For Tl2Te5 (I4/m), the biaxial strain in the (110) plane is to be found at which the mean nearest-neighbour distance comes to 2.9134 Å, with a tolerance of 0.0006 Å. The runs are done with PBEsol in GPAW. The runs are restricted to -1.6, -0.8, 0, +0.8 and +1.6 %.

The search is started at +1.6 %, where 2.9155 Å results. Because stretching a crystal usually moves its atoms apart, a value that is too high indicates on which side the next setting should lie. The setting 0 % was taken and yielded 2.9109 Å. The linear estimate from the last two runs is about +0.87 %. At +0.8 %, the closest setting available, 2.9131 Å is obtained. This result is accepted, as it falls within the tolerance of the target. The search required three runs.